Finding the biaxial strain in the (001) plane that gives SnO2 (rutile) a chosen minimum direct gap

The aim here is a minimum direct gap of 0.601 eV for SnO2 (rutile), to within 0.005 eV, by adjusting the biaxial strain in the (001) plane. Each trial is a calculation with PBE in GPAW. The calculations can only be carried out at a fixed set of settings, namely 0, +0.5, +1 and +1.5 %.

At 0 %, the starting point, the result is 0.677 eV. The first run already used a setting at one end of the available range, and its result came out too high. That leaves only settings on one side to try, so the next run uses +0.5 %. It gives 0.639 eV. Drawing a straight line through the two most recent results points to about +1.00 %. We take the closest setting, +1 %, and get 0.604 eV. The value now falls within the accepted range around the target, so the search is complete after three runs.